### Finding the share of Se replaced by S at which Bi4TeSe5 (C2/m) attains a chosen lattice parameter b

This section concerns the share of Se replaced by S needed for the lattice parameter b of Bi4TeSe5 (C2/m) to reach 4.0886 Å, within a tolerance of 0.0030 Å. I ran PBE+D3(BJ) calculations in GPAW 26.7.0 at successive settings. Calculations can be carried out only at the following settings: 0, 40, 60, 80 and 100 %.

The first run, at 80 %, gave 4.0972 Å.

The result is too high, but one point cannot show the direction of change, so I added a run at 100 %. This gave 4.0803 Å. For the adjacent settings 80 % and 100 %, the results enclose 4.0886 Å but remain outside the tolerance. I found the closest agreement for 100 %, with 4.0803 Å. Linear interpolation between 80 % and 100 % suggests that the target corresponds to about 90 %.